Goal: find which of 11 crystals of space group Pm-3m has a maximum atomic spin moment of 1.7 μB, within 0.1 μB. Candidates are calculated one at a time with PBE in VASP.

The table lists the mean nearest-neighbour distance of each candidate as obtained in earlier calculations.

| candidate | mean nearest-neighbour distance (Å) |
|---|---|
| ZnFe3C | 2.043 |
| Nb3VN4 | 2.184 |
| ZnCo3C | 2.021 |
| Mn3GeC | 2.052 |
| Mn3SnC | 2.106 |
| TiIn3N4 | 2.315 |
| Gd3InN | 2.645 |
| LiCo3C | 2.015 |
| Cu3RhN | 2.094 |
| CoNi3Cu8 | 2.381 |
| ZnCo3N | 2.027 |

Earlier results for crystals of space group Pm-3m show that those with a larger mean nearest-neighbour distance mostly have a larger maximum atomic spin moment. This guides the choice.

We start with ZnFe3C. Its maximum atomic spin moment comes out as 1.5 μB.

Too low. We move to a larger mean nearest-neighbour distance and take Mn3GeC (2.052 Å), which gives 1.0 μB.

The result for Mn3GeC runs against the rule of thumb, showing that mean nearest-neighbour distance is not the only factor. We continue. Since the value is too low, we pick Mn3SnC, whose mean nearest-neighbour distance is larger at 2.106 Å. The result is 1.1 μB.

A straight line through the last two results meets the target at a mean nearest-neighbour distance of about 2.430 Å, so we calculate CoNi3Cu8, the nearest remaining at 2.381 Å, and get 1.6 μB.

That matches the target of 1.7 μB, so this crystal is the one sought. The search ends after four runs.